Screening crystals of 5 elements for a target minimum direct gap

Target: a minimum direct gap of 0.5 eV within 0.1 eV, among 11 crystals of 5 elements. Each candidate is calculated in turn with rVV10 in VASP. Already known mean atomic mass per candidate:

| candidate | mean atomic mass (u) |
|---|---|
| PdH12C12N2Cl4 (P-1) | 13.95 |
| Sn4TeSeSO (Pm) | 91.18 |
| H3C8NOF2 (P2_1/c) | 11.14 |
| Pb4TeSeSO (Pm) | 135.43 |
| H17C20N2ClO4 (P1) | 8.75 |
| Ge4TeSeSO (Pm) | 68.14 |
| H3C4S2NO (P-1) | 13.20 |
| H2C8SNF3 (P-1) | 13.41 |
| Sn3Pb3Te3SeS2 (Cm) | 125.30 |
| As2H2C9S2Cl2 (P-1) | 23.23 |
| GaGeSnSbS5 (P3m1) | 60.35 |

Previous results for crystals of 5 elements mostly pair a higher mean atomic mass with a smaller minimum direct gap, and candidates are chosen accordingly. PdH12C12N2Cl4 first. Its minimum direct gap comes out as 1.2 eV. The result is too high, which points to a higher mean atomic mass. The next candidate is therefore GaGeSnSbS5, with a mean atomic mass of 60.35 u, and it gives 0.5 eV. Match found after two runs: this crystal meets 0.5 eV within tolerance.